Target formation energy 0.42 eV/atom, tolerance 0.10 eV/atom, among 10 crystals of space group Cmm2. Calculations one candidate at a time, LDA in GPAW.

Known volume per atom per candidate, taken from previous calculations:

| candidate | volume per atom (Å³) |
|---|---|
| ZnAl2Se2S2 | 21.05 |
| WSiGe2O8 | 9.45 |
| SiGeSn2O8 | 10.03 |
| Si2Ge3Pb2C | 21.90 |
| HfSiGe2O8 | 9.60 |
| ZrGeSn2O8 | 11.26 |
| HfGeSn2O8 | 11.22 |
| TiGeSn2O8 | 10.70 |
| VCu3Se2S2 | 19.09 |
| Si2Ge3Sn2C | 20.75 |

Earlier results for crystals of space group Cmm2 show that a larger volume per atom mostly goes with a higher formation energy. This guides the choice of the next candidate.

The first candidate, WSiGe2O8, gives −2.24 eV/atom. Being below the target, this result points to a crystal with a larger volume per atom. Si2Ge3Pb2C, whose volume per atom is 21.90 Å³, gives 0.44 eV/atom. This crystal is the one sought. Search complete.